The task is to find, among 9 crystals of space group Cmcm, one with a Debye temperature of 104 K, to within 10 K. Each candidate is calculated separately with PBEsol in VASP. The table below lists each candidate with its mean atomic mass, which is known in advance.

```
candidate  mean atomic mass (u)
Ag2Se                      98.2
RbAg2I3                   113.7
MgTeO4                     36.0
K2AuP                      76.5
K2AuSb                     99.2
ScSi                       36.5
K2AuBi                    121.0
CsAgO                      85.6
K2AuAs                     87.5
```

For crystals of space group Cmcm, previous results suggest a simple guide: where the mean atomic mass is higher, the Debye temperature is mostly lower. The candidates are picked with this in mind.

1. The first calculation, for K2AuSb, gives a Debye temperature of 137 K.
2. That is too high, so the next candidate has a higher mean atomic mass: RbAg2I3, with 113.7 u. It gives 108 K.

This is close enough to 104 K, so this crystal is the answer to the search.